This section finds, by LDA calculations in VASP 6.6.1, the biaxial strain in the (001) plane at which the strain normal to the plane of TiAlNi2 (Heusler) comes within 0.20 % of 1.09 %. Calculations are available only at -1.6, -0.8, +0.8 and +1.6 %.

An initial calculation at +0.8 % gives −1.02 %. It is known that a crystal that is stretched in a plane usually gets thinner across it. As the value so far is too low, the search continued with −1.6 %. The result was 2.27 %.

A straight line through the last two runs reaches the target at about −0.74 %. The nearest available setting is −0.8 %, which gives 1.10 %. This is within the tolerance of the target, and the search ends.